Calculations with PET-OMAD-S in UPET 0.3.1 are used to find out which biaxial strain in the (001) plane brings the in-plane stress of Sr2ZnS3 (Pnma) to 2.12 GPa, to within 0.20 GPa. No settings other than -2.4, -1.2, +1.2 and +2.4 % can be used in the calculations.

At -1.2 %, the first calculation gives -1.30 GPa.

At this stage the value is too low. Since more stretching needs more tensile stress, the search moved to +2.4 %, and the calculation there gave 2.11 GPa. Since this lies within the tolerance, no further runs are needed.